The question is which of 11 crystals of space group P6_3/mmc reaches a volume per atom of 12.19 Å³, within 0.50 Å³. We answer it by calculating one candidate after the other with MACE-MPA-0 in MACE 0.3.16.

Before any calculation, we already know the mean atomic mass of each candidate, as listed below.

```
candidate  mean atomic mass (u)
Ti2CS                     34.95
CdAuSn                   142.70
LiZn3                     50.77
Ag                       107.87
HfAl2                     77.48
MnFeGe                    61.14
Ti4AlN3                   32.56
HfRe2                    183.64
NaTaO2                    58.98
LiCuH2                    18.13
CsCoCl3                   59.64
```

Earlier results for crystals of space group P6_3/mmc show that those with a higher mean atomic mass mostly have a larger volume per atom. We use this to guide the choice.

The search opens with CdAuSn. Its volume per atom is 22.54 Å³. The value lies above the target. Moving to a lower mean atomic mass, we calculate LiZn3, whose mean atomic mass is 50.77 u, and get 14.50 Å³. The last two results, joined by a straight line, reach the target at a mean atomic mass of roughly 24.36 u. LiCuH2, with 18.13 u, is the nearest candidate left, and its result is 7.59 Å³. A linear estimate from the last two results points to a mean atomic mass of about 39.86 u. Of those left, Ti2CS is nearest at 34.95 u. It gives 12.57 Å³. This is the crystal we were looking for, and the search ends here after four runs.